In this exercise we search among 9 crystals that contain potassium for one whose bulk modulus is 29.4 GPa within 2.0 GPa. Each candidate is calculated in turn with PBE in GPAW.

From earlier calculations we have the volume per atom for each candidate. These values are shown below.

\begin{tabular}{lrr}
\hline
candidate & structure & volume per atom (Å³) \\
\hline
KCdF3 & cubic perovskite & 17.66 \\
KInSn & half-Heusler & 34.50 \\
KInBr2 & P-3m1 & 37.77 \\
KNa3Se2 & P-4m2 & 29.76 \\
KNaTa2O6 & P4/mmm & 12.85 \\
RbK3F4 & Cmmm & 20.81 \\
KNaHI & P4mm & 32.61 \\
KNa3H4 & Pm-3m & 16.52 \\
KYC4 & C2/m & 18.30 \\
\hline
\end{tabular}

Earlier results for crystals that contain potassium show that volume per atom and bulk modulus mostly move in opposite directions, so that a larger volume per atom tends to go with a smaller value of bulk modulus. We use this to guide the choice among the candidates.

The first candidate is KYC4, and its bulk modulus comes out as 40.2 GPa.

The value lies above the target, so the next candidate should have a larger volume per atom. We take KNa3Se2, with 29.76 Å³, and obtain 21.3 GPa.

The value lies below the target, so the next candidate should have a smaller volume per atom. We take RbK3F4, with 20.81 Å³, and obtain 28.0 GPa.

We have therefore found the crystal we were looking for, after three runs in total.